The task is to find the biaxial strain in the (001) plane at which SiGeO4 (Cmmm) has a band gap of 3.382 eV, to within 0.020 eV. The calculations use PBEsol in FLEUR. Only -2.25, -1.5, -0.75 and 0 % can be chosen as settings for a run.

Our first calculation is at 0 %. It gives 3.043 eV.

With the first run at one end of the range giving too low a value, the search can only continue toward the other end. The next step is -1.5 %, which yields 3.256 eV.

A linear estimate from the last two runs puts the target near -2.39 %. We run at -2.25 %, the closest available setting, and get 3.372 eV.

This matches the target of 3.382 eV within the tolerance, so the search stops after three runs.

The table below lists every run described above, in the order in which it was made.

\begin{tabular}{lr}
\hline
strain (\%) & band gap (eV) \\
\hline
0 & 3.043 \\
-1.5 & 3.256 \\
-2.25 & 3.372 \\
\hline
\end{tabular}